For LiYO2 (P2_1/c), the aim is an in-plane stress of 1.813 GPa within 0.400 GPa, reached by varying the biaxial strain in the (001) plane. The runs use PBE in VASP. Calculations are available only at the settings -2.4, -1.2, +1.2 and +2.4 %.

At -1.2 %, the initial run gives -1.919 GPa. Physical reasoning fixes the next step. The present value is too low, and more stretching needs more tensile stress, so the search continues with +2.4 %, giving 3.902 GPa. A linear estimate from the last two results places the target near +1.1 %. The closest setting available, +1.2 %, yields 1.966 GPa. This satisfies the tolerance, which concludes the search.

The runs described above are listed below in the order in which they were performed.

| strain (%) | in-plane stress (GPa) |
|---|---|
| -1.2 | -1.919 |
| 2.4 | 3.902 |
| 1.2 | 1.966 |